We determine at what strain along [0001] under uniaxial stress the volume per atom of ZnS (wurtzite) comes to 20.45 Å³ within a tolerance of 0.01 Å³. The calculations are carried out with PBE in GPAW 26.7.0. Only the settings 0, +0.8, +1.6 and +2.4 % are admissible in the runs, which means that the search proceeds over these values alone.

The first run, at 0 %, gives 20.19 Å³. As the current result is too low and stretching a crystal usually gives it more volume, the search continues on the side this indicates, with +0.8 %. That run gives 20.27 Å³. A linear estimate based on the two latest runs puts the target near +2.60 %. Running at +2.4 %, the nearest available setting, we obtain 20.45 Å³. That is close enough to the target, so the search stops at this point, having taken three runs.

The complete sequence of runs, from the first to the last, is given in the following table.

```
strain (%),volume per atom (Å³)
0,20.19
0.8,20.27
2.4,20.45
```